### The Young's modulus across crystals of space group Pm and how to locate a target value

We have 13 crystals of space group Pm and want one with a Young's modulus of 56 GPa, give or take 5 GPa. The Young's modulus is calculated with PET-OMat-S, using UPET 0.3.1, for one crystal at a time. For each candidate, the mean nearest-neighbour distance is known from previous calculations. We list these values first.

```json
[
  {"candidate": "AlIn3Sb3As", "mean nearest-neighbour distance (Å)": 2.722},
  {"candidate": "AlIn7Sb2N6", "mean nearest-neighbour distance (Å)": 2.197},
  {"candidate": "GaIn3Sb4", "mean nearest-neighbour distance (Å)": 2.790},
  {"candidate": "Co2NiPtGe4", "mean nearest-neighbour distance (Å)": 2.392},
  {"candidate": "Ti4Ni4PtSi2Ge", "mean nearest-neighbour distance (Å)": 2.420},
  {"candidate": "Al2Ga2Sb2AsP", "mean nearest-neighbour distance (Å)": 2.496},
  {"candidate": "Fe3CoB4", "mean nearest-neighbour distance (Å)": 1.964},
  {"candidate": "Pd4Si3Ge", "mean nearest-neighbour distance (Å)": 2.469},
  {"candidate": "Ni3PtSi4", "mean nearest-neighbour distance (Å)": 2.320},
  {"candidate": "PdPt7Se8", "mean nearest-neighbour distance (Å)": 2.459},
  {"candidate": "CoNi6IrSi4Ge4", "mean nearest-neighbour distance (Å)": 2.334},
  {"candidate": "Zn5HgS6", "mean nearest-neighbour distance (Å)": 2.371},
  {"candidate": "Mg2ZnCdSe4", "mean nearest-neighbour distance (Å)": 2.552}
]
```

Earlier results for crystals of space group Pm show that those with a larger mean nearest-neighbour distance mostly have a lower Young's modulus. We use this to guide the choice. The search starts at Zn5HgS6, and the Young's modulus we obtain is 78 GPa. To bring the result down, we pick a crystal with a larger mean nearest-neighbour distance, namely Ti4Ni4PtSi2Ge at 2.420 Å. The calculation gives 180 GPa. Here the rule of thumb fails: Ti4Ni4PtSi2Ge takes us further from the target. The mean nearest-neighbour distance alone does not decide the result, but we continue. To bring the result down, we pick a crystal with a larger mean nearest-neighbour distance, namely AlIn3Sb3As at 2.722 Å. The calculation gives 55 GPa. That is within the tolerance, so this crystal is the one we wanted.